At which biaxial strain in the (001) plane does the mean nearest-neighbour distance of TiSn3Se7S (Pm) reach 2.608 Å, within 0.001 Å? We answer this with r2SCAN+D3(BJ) calculations in VASP. The available settings are -2.4, -1.6, -0.8 and 0 %, and no others can be used for a run.

We start at -2.4 % and obtain 2.601 Å. The current value is too low, and since stretching a crystal usually moves its atoms apart, we choose -0.8 % for the next run. It yields 2.615 Å.

The linear estimate from the two latest results is about -1.60 %. The closest setting to that is -1.6 %, which gives 2.608 Å. Since this lies within the tolerance, we stop here.